Searching films with (110) faces that contain tin for a target surface energy

Which of 14 films with (110) faces that contain tin has a surface energy of 0.51 J/m², within 0.05 J/m²? The surface energy is calculated for one candidate at a time. The calculations use MACE-MPA-0 in MACE 0.3.16. Earlier calculations give the mean nearest-neighbour distance of each candidate. The table lists them.

| candidate | crystal structure | film | mean nearest-neighbour distance (Å) |
|---|---|---|---|
| CsRbSnBr6(110) | F-43m | 7.9 Å | 2.881 |
| ZnSnP2(110) | I-42d | 6.0 Å | 2.412 |
| ZnFeNiSn(110) | P4mm | 4.3 Å | 2.535 |
| TiFe2Sn(110) | Heusler | 8.4 Å | 2.572 |
| InSn(110) | P4/mmm | 9.4 Å | 3.257 |
| SnO2(110) | Pbcn | 3.7 Å | 2.010 |
| LiInSn(110) | half-Heusler | 7.1 Å | 2.919 |
| SnS(110) | Pnma | 5.7 Å | 2.522 |
| CuSnAs2(110) | I-42d | 6.2 Å | 2.504 |
| MgNi2Sn(110) | Heusler | 4.4 Å | 2.600 |
| Sr2SnBiP2(110) | P4mm | 12.6 Å | 2.712 |
| HfNiSn(110) | half-Heusler | 6.5 Å | 2.606 |
| Sn(110) | I4_1/amd | 6.2 Å | 3.039 |
| CuSn4(110) | Ccce | 11.1 Å | 2.710 |

Earlier results cover films with (110) faces that contain tin. In them, the surface energy is mostly lower where the mean nearest-neighbour distance is larger. This helps decide which candidate to try.

The search begins with SnO2(110). The surface energy is 1.04 J/m². That is too high. So the next crystal should have a larger mean nearest-neighbour distance. The choice is ZnSnP2(110), with a mean nearest-neighbour distance of 2.412 Å. It gives 0.67 J/m². A straight line through the last two results puts the target at a mean nearest-neighbour distance of about 2.586 Å. Among the crystals left, TiFe2Sn(110) comes nearest, at 2.572 Å. It gives 1.85 J/m². TiFe2Sn(110) shows the limits of the guide. Its result is further from the target. The mean nearest-neighbour distance does not explain everything. The search goes on. With the value too high, InSn(110) follows, having a larger mean nearest-neighbour distance of 3.257 Å. It gives 0.34 J/m². The last two results define a straight line. That line meets the target at a mean nearest-neighbour distance near 3.180 Å. So Sn(110) is next, at 3.039 Å. It yields 0.48 J/m². This crystal meets the target of 0.51 J/m². The search is complete.